Using PET-MAD-S 1.6 in UPET, I vary the share of S replaced by Se until the volume per atom of In2S3 (Cc) is 26.193 Å³ to within 0.200 Å³. I can only run the calculations at 0, 33.3, 66.7, 83.3 and 100 %.

Run 1 at 100 %: 29.459 Å³. My starting point was already at the end of the range, and the result there was too high. That leaves only one direction to go, so the next run was 83.3 %, which gave 28.830 Å³. Drawing a straight line through the last two points puts the target near 13 %. At 0 %, the nearest available, the result is 26.103 Å³. That matches 26.193 Å³ within tolerance. Done.